Matching a wanted transverse speed of sound among crystals that contain scandium

This section looks for one among 9 crystals that contain scandium with a transverse speed of sound of 2.31 km/s, within 0.08 km/s. Candidates are calculated one at a time with MACE-MPA-0 in MACE.

Earlier calculations give the mean nearest-neighbour distance for every candidate. They are listed below.

| candidate | mean nearest-neighbour distance (Å) |
|---|---|
| Sc2AlGa3P6 (P31m) | 2.41 |
| YSc2In2N5 (R3m) | 2.32 |
| LaScAlGaO6 (R3) | 2.00 |
| Sc2AlGa3N6 (Pm) | 2.12 |
| Sc3BiO6 (R3) | 2.12 |
| ScPt3 (Cu3Au type) | 2.84 |
| Sc2AlN3 (C2/m) | 2.12 |
| ScAl2InSe6 (R3) | 2.60 |
| Sc2GaCo (P4/mmm) | 2.77 |

Earlier results for crystals that contain scandium show that those with a larger mean nearest-neighbour distance mostly have a lower transverse speed of sound. This guides the choice. First, Sc2AlGa3P6 is calculated. The result is 2.83 km/s. The value is too high. So the search moves to a larger mean nearest-neighbour distance. The next candidate is Sc2GaCo (2.77 Å), which gives 2.97 km/s. The value for Sc2GaCo does not follow the rule of thumb. It moved away from the target. Other factors besides the mean nearest-neighbour distance matter. The search continues. With the value above the target, ScPt3 is chosen for its larger mean nearest-neighbour distance of 2.84 Å. Its result is 2.28 km/s. So this crystal meets the target of 2.31 km/s. The search stops.